The aim is to find the thickness of a hydrogen-capped film with (110) faces at which the band gap of SiGe (zinc blende) reaches 2.39 eV, within 0.06 eV. This is determined from optB88-vdW calculations in CP2K 2026.2. The crystal structures were relaxed with PBEsol before these calculations. Results can be obtained for 3.9, 7.8, 11.8 and 15.7 Å, and for no setting in between or beyond.

A first run at 7.8 Å yields 1.48 eV. This is below the target, and one run does not show which direction raises it, so a second run is made at 15.7 Å. It gives 1.10 eV. The previous step went in the wrong direction, so 3.9 Å is tried instead, with the result 2.39 eV. With this result the target of 2.39 eV is met within the tolerance, after three runs in total.

All runs are summarised below in order of execution.

```json
[
  {"thickness (Å)": 7.8, "band gap (eV)": 1.48},
  {"thickness (Å)": 15.7, "band gap (eV)": 1.10},
  {"thickness (Å)": 3.9, "band gap (eV)": 2.39}
]
```